Biaxial strain in the (110) plane as a control on the density of La3Al2FeO9 (P4/mmm)

We sought the biaxial strain in the (110) plane at which the density of La3Al2FeO9 (P4/mmm) reached 6.678 g/cm³ to within 0.020 g/cm³, using PBEsol calculations in VASP 6.6.1. The search was limited to the settings for which runs were possible, namely -2, -1, 0, +1 and +2 %.

Starting at -2 %, we obtained 7.061 g/cm³. -1 % came next and gave 6.965 g/cm³. It was chosen because the value had been too high and stretching a crystal usually lowers its density. A straight line through the last two runs reached the target at about +2.0 %. The nearest available setting was +2 %, which gave 6.684 g/cm³. At +2 %, with 6.684 g/cm³, the target of 6.678 g/cm³ was met. The search took three runs.

The runs are listed below in the order in which they were done.

| strain (%) | density (g/cm³) |
|---|---|
| -2 | 7.061 |
| -1 | 6.965 |
| 2 | 6.684 |